Which of 13 point defects in crystals that contain gallium has a defect formation energy of 7.4 eV, within 0.3 eV? The defect formation energy is calculated with PBEsol in Quantum ESPRESSO 7.5, one candidate at a time. Previous calculations provide the outward shift of the neighbours for each candidate, shown in the table.

| candidate | crystal structure | defect | mean outward shift of neighbours (Å) |
|---|---|---|---|
| GaMo2C | P6_3/mmc | Mo vacancy, cell of 31 atoms | -0.1 |
| GaInP2 | P3m1 | In vacancy, cell of 35 atoms | -0.4 |
| GaAlSb2 | Pm | Sb vacancy (site 3 of 6), cell of 23 atoms | -0.3 |
| Al4Ga2As5P | P3m1 | Al vacancy (site 4 of 4), cell of 35 atoms | -0.2 |
| AlGaB4N6 | Pm | B vacancy (site 3 of 4), cell of 23 atoms | 0.2 |
| LiGaPd2 | Heusler | Pd vacancy, cell of 31 atoms | -0.1 |
| Ga2AsN | P3m1 | As vacancy, cell of 35 atoms | -0.4 |
| AlGa2InO6 | R3 | Al vacancy, cell of 39 atoms | 0.2 |
| GaAlN2 | P-4m2 | N vacancy, cell of 31 atoms | 0.0 |
| Al3Ga3In2N8 | Pm | In vacancy (site 1 of 2), cell of 31 atoms | 0.1 |
| GaAu5 | R32 | Au vacancy (next to 10 Au and 2 Ga), cell of 23 atoms | -0.1 |
| GaInN2 | P-4m2 | In vacancy, cell of 31 atoms | 0.1 |
| GaAl3N4 | P-43m | N vacancy, cell of 31 atoms | 0.0 |

The outward shift of the neighbours serves as a guide here, since earlier results for point defects in crystals that contain gallium show that a larger outward shift of the neighbours mostly comes with a higher defect formation energy.

The calculation for the Sb vacancy in GaAlSb2, the first candidate, yields 3.1 eV. The value falls short of the target, so the next candidate has a larger outward shift of the neighbours. The N vacancy in GaAlN2, at 0.0 Å, gives 4.8 eV. Below the target. Next is the B vacancy in AlGaB4N6, whose outward shift of the neighbours is larger at 0.2 Å, with a result of 7.3 eV. This crystal is the one sought, and the search ends here.